Single layers screened for a target effective hole mass

Among 10 single layers, the task is to find one with an effective hole mass of 8.19 mₑ, within 0.02 mₑ. The effective hole mass is calculated with rev-vdW-DF2 in CP2K, one candidate at a time. The structures used here come from an earlier relaxation with PBE+D3(BJ).

For each candidate, the minimum direct gap has been calculated before. These values are collected in the table below.

| candidate | minimum direct gap (eV) |
|---|---|
| ZrSeS | 1.2 |
| Zn2PI | 1.1 |
| Hf2TiS6 | 0.6 |
| WMoTeSe3 | 1.4 |
| MoSe2 | 1.6 |
| WS2 | 1.9 |
| ZnSnSe2 | 1.3 |
| ZrHfN2Cl2 | 2.3 |
| WSeS | 1.8 |
| ZrHf2Ti2S10 | 1.0 |

Among single layers, a larger minimum direct gap has mostly gone together with a larger effective hole mass in earlier results, and the search uses this to choose the next candidate.

The search begins with ZnSnSe2. Its effective hole mass is 0.23 mₑ. That is too low. A candidate with a larger minimum direct gap is needed, so ZrHfN2Cl2 (2.3 eV) comes next and gives 8.18 mₑ. This is the crystal the search was looking for.